## Worked example: choosing from crystals that contain tantalum by maximum zone-centre phonon frequency without LO shift

Worked exercise: from a list of 14 crystals that contain tantalum, identify one with a maximum zone-centre phonon frequency without LO shift of 775.1 cm⁻¹, give or take 20.0 cm⁻¹. The calculations use PW91 in SIESTA and are done one by one.

The table lists the candidates together with their mean atomic masses, which are already known.

\begin{tabular}{lrr}
\hline
candidate & structure & mean atomic mass (u) \\
\hline
TaAlWC & R3m & 100.9 \\
TaC & rock salt & 96.5 \\
TaB2 & P6/mmm & 67.5 \\
Ta2Cu & P4/mmm & 141.8 \\
TaP & WC type & 106.0 \\
Li2TaNbO6 & R-3 & 38.4 \\
Ba2TiTaO6 & P4/mmm & 59.9 \\
TaInO2 & P-6m2 & 81.9 \\
TiTaN2 & Imm2 & 64.2 \\
TaPF & Cmmm & 77.0 \\
TaSbO5 & I4mm & 54.7 \\
LuTaO4 & P2\_1 & 70.0 \\
TaMo5 & P2/m & 110.1 \\
TaVC2 & P4/mmm & 64.0 \\
\hline
\end{tabular}

Earlier results for crystals that contain tantalum show that those with a higher mean atomic mass mostly have a lower maximum zone-centre phonon frequency without LO shift. We use this to guide the choice.

Starting with TaB2, the calculation gives 812.7 cm⁻¹.

The result is above the target. The next candidate should have a higher mean atomic mass, and LuTaO4, at 70.0 u, gives 773.8 cm⁻¹.

So this is the crystal we were seeking, and no further candidates need be examined.